The question is which of 10 crystals that contain aluminium has a volume per atom of 15.248 Å³, within 0.300 Å³. The volume per atom is calculated for one candidate at a time with SevenNet-l3i5 in SevenNet.

Each candidate's mean atomic mass is known beforehand and shown below.

```
candidate,mean atomic mass (u)
AlCoRu (half-Heusler),62.3
MgAlCuAs2 (Pmmm),52.9
YSc4Al2N7 (I4mm),30.1
ScAlBi2O6 (C2/m),58.6
AlIn2B2P5 (Cm),43.3
Ti2AlCu (Pmmm),46.6
YAl2N3 (Immm),30.8
ScAl3B2N6 (P3m1),19.3
Sc2AlGaO6 (R3),28.3
LaAl2BiO6 (R32),49.8
```

Earlier results for crystals that contain aluminium suggest that a higher mean atomic mass usually goes with a larger volume per atom, and we use that to guide the choice.

For the first calculation I took ScAlBi2O6. The result is 12.847 Å³. This is too low. Going to a higher mean atomic mass leads to AlCoRu, at 62.3 u, which gives 15.452 Å³. This crystal matches the target within tolerance, which ends the search.